**Adjustment of biaxial strain in the (001) plane to reach a target minimum direct gap in Li3AsO4 (Pnma)**

To establish the biaxial strain in the (001) plane that gives Li3AsO4 (Pnma) a minimum direct gap of 4.134 eV, within 0.006 eV, a series of PBE calculations is run in SIESTA 5.4.2. Calculations are available only at -1.5, -0.75, 0, +0.75 and +1.5 %.

A first calculation at 0 % yields 4.110 eV.

This is below the target. As a single run does not show which direction to take, a second run is made at +1.5 %. It gives 4.037 eV.

A straight line through the last two runs reaches the target at about −0.49 %. The nearest available setting lies at −0.75 %, where the result is 4.135 eV.

This lies within the tolerance, and no further runs are required.